The aim of this part of the work was to locate the strain along [100] under uniaxial stress for which the density of NiPd4Pt3Si8 (Pm) equals 9.387 g/cm³ within a tolerance of 0.009 g/cm³. The calculations were carried out with LDA in VASP 6.6.1. Since runs are possible only at -3, -1.5, 0, +1.5 and +3 %, the answer is restricted to these values.

The first calculation, at 0 %, gives 9.478 g/cm³.
It is known that stretching a crystal usually lowers its density. As the current result was too high, this pointed to +1.5 % as the next setting, and the run there gave 9.430 g/cm³.
A straight line through the last two results reaches the target at about +2.8 %. The nearest available setting is +3 %, which gives 9.384 g/cm³.
This value lies within the tolerance, so the search was complete after three runs.

The runs described above are summarized in the following table in the sequence in which they were made.

\begin{tabular}{lr}
\hline
strain (\%) & density (g/cm³) \\
\hline
0 & 9.478 \\
1.5 & 9.430 \\
3 & 9.384 \\
\hline
\end{tabular}